Cu2SnS3 (Cc), mean nearest-neighbour distance. Want 2.3041 Å, within 0.0020 Å. Will scan biaxial strain in the (100) plane. PBE+D3 calculations in SIESTA. The available settings are -1.6, -0.8, 0, +0.8 and +1.6 %. Nothing in between can be run.

At 0 % the value is 2.3195 Å. Value too high at this point. Stretching a crystal usually moves its atoms apart, so we try -1.6 % next. The run gives 2.3036 Å. Close enough to 2.3041 Å. Search done after two runs.